This section describes a search for the strain along [11-20] under uniaxial stress that brings the minimum direct gap of ZnS (wurtzite) to 2.10 eV, with a tolerance of 0.01 eV. All runs use PBEsol in VASP 6.6.1. Runs are possible at the following settings only: 0, +0.8, +1.6 and +2.4 %.

The first run is made at 0 % and gives 2.15 eV.

With the first run made at a limit of the range and its value too high, settings on only one side are left for consideration. +1.6 % is selected next. The result is 2.10 eV.

The target is thereby met within the tolerance, so no further runs are made.